# Tuning the volume per atom of Ag3Sn (Pmmn) by varying the biaxial strain in the (010) plane

For Ag3Sn (Pmmn), the biaxial strain in the (010) plane was varied to bring the volume per atom to 19.73 Å³, within 0.02 Å³. Each run was a CHGNet 0.3.0 calculation in the chgnet package. For this question, the available settings were 0, +0.8, +1.6 and +2.4 %, and each run used one of these values.

The first setting tried was 0 %, and the result was 19.50 Å³. At this point the value was too low. From physics, stretching a crystal usually gives it more volume. Following this, +1.6 % was run next and gave 19.69 Å³.

Since the last step moved toward the target without reaching it, the next run was made further on, at +2.4 %, and gave 19.80 Å³. Although the target of 19.73 Å³ fell between the results of +1.6 % and +2.4 %, neither of these neighbouring settings came within the tolerance, so the search found no setting. The nearest result was 19.69 Å³, obtained with +1.6 %. Linear interpolation placed the target at roughly +1.89 %.